# Which of the crystals of space group P2 meets a set formation energy

Target: a formation energy of −2.3543 eV/atom, within 0.0900 eV/atom, from a pool of 10 crystals of space group P2. Each run covers one candidate, using MACE-MPA-0 in MACE 0.3.16.

The table below lists the volume per atom for each candidate, as known from earlier calculations.

| candidate | volume per atom (Å³) |
|---|---|
| Hf3SnSe8 | 25.6 |
| GaSiGeO6 | 16.7 |
| Hf3SnS8 | 22.0 |
| Hf3SnO8 | 12.4 |
| TiVWGe6 | 15.3 |
| TaNbIn2O8 | 12.6 |
| SiGeSnPbO8 | 10.9 |
| Hf2TiSnO8 | 13.6 |
| Si3SnO8 | 8.9 |
| Si2GeSn3O12 | 15.0 |

Earlier results for crystals of space group P2 show that those with a larger volume per atom mostly have a higher formation energy. This guides the choice of candidates.

First up is SiGeSnPbO8: −1.7062 eV/atom. Too high. Moving to a smaller volume per atom, we try Si3SnO8 (8.9 Å³) and get −2.4085 eV/atom. Si3SnO8 meets the target with −2.4085 eV/atom, after two runs.